The aim was to find which of 11 crystals of space group P2/m had a shear modulus of 18.9 GPa, within 3.0 GPa. The shear modulus was calculated with SevenNet-l3i5 in SevenNet for one candidate at a time.

For each candidate, the mean nearest-neighbour distance obtained in earlier calculations is listed in the table that follows.

| candidate | mean nearest-neighbour distance (Å) |
|---|---|
| TaNb3Se8 | 2.5998 |
| FeCo2Ni | 2.4985 |
| Co3Ni5 | 2.4617 |
| MnFeB8 | 1.7711 |
| Mn3FeSb4 | 2.6658 |
| HfRu2MoO8 | 2.0125 |
| FeCoNi | 2.4784 |
| CoNi2Pd | 2.5563 |
| GaInTeSe | 2.8533 |
| FeCo2Pd | 2.5911 |
| FeCo2Pt | 2.5887 |

Earlier results for crystals of space group P2/m showed that those with a larger mean nearest-neighbour distance mostly had a lower shear modulus, and this guided the choice of candidates.

The first calculation, for MnFeB8, yielded 105.9 GPa. The value lay above the target, so the search moved to a larger mean nearest-neighbour distance. For Mn3FeSb4, with 2.6658 Å, the calculation gave 32.9 GPa. A linear estimate based on the last two results gave a mean nearest-neighbour distance of about 2.8374 Å. The candidate GaInTeSe, with 2.8533 Å, was closest and resulted in 17.0 GPa. The crystal was therefore the one sought, and the search concluded.